We sought the share of Cr replaced by V at which the lattice parameter a of Cr3Ge (Pm-3n) reaches 4.5560 Å, within 0.0020 Å. The lattice parameter a was calculated with PET-MAD-S 1.6 in UPET. Only 0, 4.17, 8.33 and 16.67 % are available as settings for the runs.

A first calculation at 16.67 % yields 4.5834 Å.

The first run, at one end of the range of settings, gave a value above the target. All remaining settings lay on one side of it. We therefore ran 8.33 % next, which gave 4.5645 Å.

A straight line through the last two runs reaches the target at about 4.6 %. The nearest available setting is 4.17 %, which gives 4.5549 Å.

The search stops here, since the result matches 4.5560 Å within the tolerance.

All runs described above are collected in the following table, in order.

| share replaced (%) | a (Å) |
|---|---|
| 16.67 | 4.5834 |
| 8.33 | 4.5645 |
| 4.17 | 4.5549 |